At which strain along [010] under uniaxial stress does the volume per atom of Al3As2P (Imm2) come to 22.14 Å³, within 0.02 Å³? We answer this with PBEsol calculations in Quantum ESPRESSO. Calculations are available only at -2, -1, 0, +1 and +2 %.

We begin at -1 %, which gives 21.93 Å³. It is known that stretching a crystal usually gives it more volume. As the result was too low, the search moved to 0 % and obtained 22.04 Å³. Drawing a straight line through the last two results gives about +0.9 % for the target. At +1 %, the nearest setting available, the result is 22.14 Å³. The target of 22.14 Å³ is thus met within the tolerance, and the search stops here.